**Target effective electron mass among sheets that contain tin**

Among 10 sheets that contain tin, I search for an effective electron mass of 0.809 mₑ within 0.030 mₑ, using rev-vdW-DF2 in VASP for one candidate after another. Earlier calculations provide the band gap for each candidate, as follows.

```
candidate            form  band gap (eV)
HgSnSe2      single layer            0.4
SnSe2            4 layers            0.5
HfSnO3           2 layers            2.6
GeSnS2           3 layers            0.7
Sn4SeS3      single layer            1.0
GeSnSb4Te8       2 layers            0.4
ZnSnS2       single layer            1.7
PtSnSe4          3 layers            0.4
Hf2SnS6          2 layers            0.9
Sn2BiSb3Te8  single layer            0.7
```

My choice was guided by earlier results for sheets that contain tin. In these, a larger band gap mostly comes with a larger effective electron mass.

My first calculation is for SnSe2 and gives 0.323 mₑ.

That is too low, so I take a crystal with a larger band gap next: ZnSnS2, with 1.7 eV. It gives 0.562 mₑ.

The result is too low. I move to a larger band gap and try HfSnO3 (2.6 eV), which gives 0.990 mₑ.

I am ending the search without a match. From the results so far and the rule that guided the search, the crystal I want should have a band gap between 1.7 eV and 2.6 eV, but none of the untried candidates falls in that range. The closest result was that of HfSnO3, at 0.990 mₑ.